This part looks for a crystal among 11 crystals that contain scandium whose band gap is 3.02 eV, with a tolerance of 0.10 eV. Candidates are calculated one after the other with PBEsol, using FLEUR. Before these calculations, the crystal structures were relaxed with PBE, which is another method. Each candidate's mean atomic mass is known in advance and appears in the table below.

| candidate | mean atomic mass (u) |
|---|---|
| Y3Sc4InN8 (Pm) | 42.09 |
| ScInN2 (P3m1) | 46.95 |
| YScO3 (R32) | 36.37 |
| Y4MgScIr2 (R-3m) | 101.17 |
| ScHf3 (P6_3/mmc) | 145.11 |
| ScAlN2 (P3m1) | 24.99 |
| Y2ScAlN4 (I4/mmm) | 38.22 |
| ScN (rock salt) | 29.48 |
| Sc2Nb2AgAu (Cm) | 96.76 |
| ScBiO3 (R3m) | 60.39 |
| ScAl2GaN4 (Pm) | 28.08 |

Among crystals that contain scandium, the band gap has mostly been found to decrease as the mean atomic mass becomes higher in earlier results, so this helped decide which candidate to try next. The first calculation is for Sc2Nb2AgAu and gives 0.00 eV. This is too low, so the next candidate has a lower mean atomic mass: ScAlN2, with 24.99 u. It gives 3.07 eV. Since this lies within the tolerance, this crystal is the one being searched for.